# Search over pressure for a target maximum zone-centre phonon frequency without LO shift in Si3Ge (R3m)

Goal: a maximum zone-centre phonon frequency without LO shift of 491.5 cm⁻¹ (within 0.5 cm⁻¹) for Si3Ge (R3m), reached by changing the pressure. Calculations were done with PBE in CP2K 2026.2. Runs were only possible at 0, 0.5, 1 and 1.5 GPa.

Starting at 1.5 GPa, we obtained 494.7 cm⁻¹. After the first run at the end of the range gave too high a value, the only settings left were on one side of it. We ran 1 GPa next. The result was 491.7 cm⁻¹. This was close enough to 491.5 cm⁻¹, which ended the search after two runs.